### Tuning the density of states near the Fermi level of WMoN2 (Cm) by share of Mo replaced by Al

My aim in this section is to find the share of Mo replaced by Al at which WMoN2 (Cm) attains a density of states near the Fermi level of 0.38 states/eV per atom, to within 0.03 states/eV per atom. The calculations were done with optB88-vdW, using VASP. The crystal structures used here had previously been relaxed with PBE. Calculations are available only at the following settings: 0, 33.3, 66.7 and 100 %.

A first calculation at 0 % yields 0.46 states/eV per atom. I began at one end of the range of settings, and the result there was too high. All remaining candidates lie on the opposite side, so the second run uses 66.7 %. It gives 0.27 states/eV per atom. On a linear estimate from the last two runs, the target lies at about 28 %. The next run was therefore at 33.3 %, which is as close as the settings allow, and it gives 0.32 states/eV per atom. The closest I can get is 33.3 %, which gives 0.32 states/eV per atom. The target of 0.38 states/eV per atom lies between the results for 0 % and 33.3 %, neighbouring settings with no other available setting between them, and neither is within the tolerance. Joining the two results by a straight line, I find the target at about 19 %.